Among 9 crystals that contain silicon, one is sought whose elastic constant C13 lies within 5.0 GPa of 135.3 GPa. The elastic constant C13 is obtained candidate by candidate from PET-OMat-S calculations in UPET 0.3.1. The table below lists the formation energy for each candidate, taken from earlier calculations.

```
candidate  structure  formation energy (eV/atom)
NiIrSi2         P4mm                       -0.48
Si2Sn           P3m1                        0.17
Si4PbC5        I-4m2                        0.19
CoNiPtSi3        R3m                       -0.36
VSiGe         P4/nmm                       -0.24
NiIrSi4       P4/mmm                       -0.44
Na6SiTe        P-6m2                       -0.27
Ti2TaSiC4       P3m1                       -0.11
Ti3Si3N8          R3                       -1.10
```

For crystals that contain silicon, earlier calculations indicate that the elastic constant C13 is mostly lower where the formation energy is higher. The selection of candidates follows this trend.

The search begins with Na6SiTe, which gives 5.6 GPa. With the result below the target, Ti3Si3N8 follows, having a formation energy of -1.10 eV/atom, which is lower. Its result is 165.7 GPa. With the result above the target, NiIrSi2 follows, having a formation energy of -0.48 eV/atom, which is higher. Its result is 156.4 GPa. The value lies above the target, so CoNiPtSi3, whose formation energy of -0.36 eV/atom is higher, is calculated next, giving 137.5 GPa. With the target of 135.3 GPa met within the tolerance, the search ends here, after four runs, with this crystal.